The task: among 8 films with (110) faces, find one with a density of states near the Fermi level of 0.321 states/eV per atom, within 0.030 states/eV per atom. Each candidate is calculated in turn with PBE in CP2K 2026.2. The mean nearest-neighbour distance of every candidate is known from earlier calculations. Here they are.

```
candidate,crystal structure,film,mean nearest-neighbour distance (Å)
NbC(110),zinc blende,6.8 Å,2.0329
W5Si5Ge3C2(110),–,"12 Å, C at the surface",2.2931
LuAlNiRe(110),F-43m,6.7 Å,2.6315
TiV2W(110),Heusler,8.7 Å,2.5712
Zr2AlInC2N2(110),–,"9 Å, Al at the surface",2.1551
NbSbO2(110),–,"8 Å, Sb at the surface",2.0512
Zr2CuPt(110),–,"9 Å, Cu at the surface",2.7542
InN(110),rock salt,11.5 Å,2.3066
```

For films with (110) faces, earlier results help. When the mean nearest-neighbour distance is larger, the density of states near the Fermi level is mostly higher as well. The choice follows this trend.

The search begins with TiV2W(110). It gives 1.666 states/eV per atom. That is too high. So a crystal with a smaller mean nearest-neighbour distance comes next: NbC(110), whose mean nearest-neighbour distance is 2.0329 Å. It gives 0.332 states/eV per atom. This is within the tolerance. It is the crystal we were looking for.